## Adjusting the band gap of Ge (P4_32_12) by share of Ge replaced by Si

The question addressed here is which share of Ge replaced by Si gives Ge (P4_32_12) a band gap of 0.72 eV, with a tolerance of 0.03 eV. The answer is obtained from PBEsol calculations in the unnamed code. The set of admissible settings is restricted to 0, 33.3, 50, 75 and 100 %.

The search begins at 50 %, where the result is 0.81 eV. Being above the target, this result calls for a second run to show the direction of change. At 75 %, the value is 0.89 eV. The straight line through the two latest results crosses the target at about 22 %. Accordingly, the next run is made at 33.3 %, the closest available setting. It gives 0.72 eV. This result is within the tolerance, and the search ends after three runs.